This section describes a search for the pressure that brings the lattice parameter a of Th5Sb3 (P6_3/mcm) to 9.1204 Å, with a tolerance of 0.0100 Å. All runs use r2SCAN+D3(BJ)-ATM in the unnamed plane-wave code. Calculations can be performed only at 0, 2, 4 and 8 GPa.

A first calculation at 4 GPa yields 9.2294 Å. The next setting is 8 GPa, since the value so far is too high and pressure usually shortens the lattice parameters. The run with 8 GPa returns 9.1177 Å. This is within the tolerance around the target of 9.1204 Å, and the search is ended after two runs. If the results are interpolated, a value of exactly 9.1204 Å corresponds to a setting of about 7.90 GPa.